Finding the share of P replaced by As at which SiP2O7 (P2_1/c) reaches a target lattice parameter c

The share of P replaced by As is sought at which the lattice parameter c of SiP2O7 (P2_1/c) reaches 6.6658 Å, within 0.0200 Å. This is answered by calculations with MACE-MPA-0 in MACE. Only the settings 0, 25, 50, 75 and 100 % are available for runs.

The search is started at 50 %. The result is 6.5404 Å. This result is too low. To find the direction, a second run is needed. At 25 %, it gives 6.4347 Å. From a linear estimate, the target is expected near 80 %. So 75 % is used, as the closest setting. The result is 6.5887 Å. The last change helped, but not enough. So the search goes further, to 100 %. There, 6.6604 Å is found. This lies within the tolerance of the target. The search is finished after four runs.